Finding the biaxial strain in the (001) plane that gives TaNbPtRu5 (Pmm2) a target density

Here we search for the biaxial strain in the (001) plane that brings the density of TaNbPtRu5 (Pmm2) to 13.722 g/cm³ within 0.020 g/cm³, using PBE in VASP. We can only run the calculation at the following settings: -3, -2, -1 and 0 %.

We begin with −2 %, which gives 13.838 g/cm³. At this point the value is too high. Recall that stretching a crystal usually lowers its density. Following this, we move to −1 %, which gives 13.713 g/cm³. That is within the tolerance, and the search ends here.